**Adjusting biaxial strain in the (110) plane to reach a chosen in-plane stress in LiCl (rock salt)**

The question is at which biaxial strain in the (110) plane the in-plane stress of LiCl (rock salt) comes to -0.75 GPa, within 0.20 GPa. The runs use PET-OMAD-S in UPET 0.3.1. The choice of setting is limited to -2, -1, +1 and +2 %.

At +2 %, the first run gives 1.37 GPa. The value is too high. We know that more stretching needs more tensile stress. So we move to -1 %. The result is -0.79 GPa.

This is close enough. The search stops. Interpolating between runs, the setting for exactly -0.75 GPa is about -0.94 %.